Search among crystals that contain magnesium for a target formation energy

The aim was to find which of 12 crystals that contain magnesium had a formation energy of -1.061 eV/atom, within 0.060 eV/atom. The formation energy was calculated with r2SCAN in VASP for one candidate at a time.

Earlier calculations had already provided the mean nearest-neighbour distance for each candidate, as shown below.

```
candidate,mean nearest-neighbour distance (Å)
LiMgPdSn (P4_222),2.77
LaMgNO (P4/mmm),2.34
Mg2HgAs2 (P3m1),2.72
MgZnCd2Se4 (Imm2),2.54
Mg2VGaP4 (I-4),2.35
BaMg2AsP (P4mm),2.68
MgZnSiGeN4 (P1),1.84
MgTlBi (P4/nmm),3.12
Mg2Zn3O5 (Imm2),1.97
Mg3Hg2O5 (R-3m),2.18
Mg3Zn2Pb3S8 (C2/m),2.59
MgCdCu2O4 (Pm),1.97
```

Earlier results for crystals that contain magnesium showed that those with a larger mean nearest-neighbour distance mostly had a higher formation energy, and this guided the choice of candidates.

1. The first candidate was MgCdCu2O4, whose formation energy came out as -1.256 eV/atom.
2. As the value fell short of the target, the next candidate was Mg3Hg2O5, whose mean nearest-neighbour distance was larger at 2.18 Å. The result was -1.831 eV/atom.
3. For Mg3Hg2O5, the result moved in the wrong direction, so the mean nearest-neighbour distance alone did not determine the outcome. Being too low, the result led to the choice of BaMg2AsP, a crystal with a larger mean nearest-neighbour distance of 2.68 Å, which yielded -1.051 eV/atom.

This result identified the crystal that had been sought, after three runs.